Here the task is to find, among 12 crystals of space group P4/mmm, a crystal whose Debye temperature is 442 K, with a tolerance of 10 K. Each candidate is calculated separately with MACE-MPA-0, running MACE. I start from the mean nearest-neighbour distance of the candidates, which is known from earlier calculations:

| candidate | mean nearest-neighbour distance (Å) |
|---|---|
| NbCo2Ru | 2.6429 |
| Al2Os6C | 2.3221 |
| YSc2GaN4 | 2.1287 |
| Al2Co9Ge | 2.5123 |
| Al2CuAg | 2.6575 |
| TiCo2PdSi8 | 2.3452 |
| Nb2CuRu | 2.7479 |
| TaAlCo2 | 2.5299 |
| InAg6Sn | 2.9982 |
| HfCrC2 | 2.1974 |
| Zn2GaNi3 | 2.5078 |
| Ca2ZrTaO6 | 2.1866 |

Earlier results tell me that, for crystals of space group P4/mmm, the Debye temperature mostly goes down when the mean nearest-neighbour distance goes up. This guides which candidate I try next.

My first choice is HfCrC2, with a result of 589 K. Since the value lies above the target, I choose a crystal with a larger mean nearest-neighbour distance. This is Zn2GaNi3 (2.5078 Å), which gives 327 K. From a linear estimate based on the last two results, the target should lie near a mean nearest-neighbour distance of 2.3716 Å. The closest remaining candidate is TiCo2PdSi8 (2.3452 Å). It gives 444 K. This is close enough to the target of 442 K, so I stop here with this crystal after three runs.